Among 9 crystals that contain sulfur, which one reaches a volume per atom of 19.745 Å³ within 0.200 Å³? The volume per atom is calculated for a single candidate at a time, using HSE06 in the unnamed plane-wave code.

For every candidate we already know the mean atomic mass, given in the following table.

| candidate | mean atomic mass (u) |
|---|---|
| Zn2Cd2SeS3 (R3m) | 66.3 |
| SrMnSO6 (P312) | 30.1 |
| SiSeS (P4/mbm) | 46.4 |
| CuCSN (R3m) | 30.4 |
| AlAgSeS (I2_12_12_1) | 61.5 |
| AlAuS2 (I-42d) | 72.0 |
| GaCdCuS3 (Cm) | 57.0 |
| ZnCu2SiSe2S2 (C2) | 55.3 |
| SrAlGaS4 (P4/nbm) | 44.7 |

For crystals that contain sulfur, earlier results suggest that the volume per atom is mostly larger where the mean atomic mass is higher. We let this guide the search. AlAgSeS goes first, with a volume per atom of 23.025 Å³. To bring the result down, we choose SiSeS, whose mean atomic mass is lower at 46.4 u. The calculation gives 19.275 Å³. The value is too low. ZnCu2SiSe2S2 has a higher mean atomic mass, namely 55.3 u, so it comes next, giving 19.814 Å³. Its value matches the target of 19.745 Å³ within the tolerance, so this is the crystal the search was meant to find.